## TaSnS4 (single layer): finding the share of S replaced by Se that gives the wanted lattice parameter b

The question here is which share of S replaced by Se gives TaSnS4 (single layer) a lattice parameter b of 6.7192 Å, within 0.0100 Å. I calculated it with r2SCAN in VASP. Runs are possible at 0, 25, 62.5, 87.5 and 100 % and at no other settings.

I started at 62.5 %, which gives 6.6949 Å. That is too low, and one run does not show which way to go, so I tried 100 %. It gives 6.7720 Å.

Between 62.5 % and 100 % lies the target, so 87.5 % is next: 6.7590 Å. I stopped here without a setting that works. The neighbours 62.5 % and 87.5 % give results on either side of 6.7192 Å, and neither falls within the tolerance. 62.5 % comes closest with 6.6949 Å. Interpolating linearly between them gives about 72 %.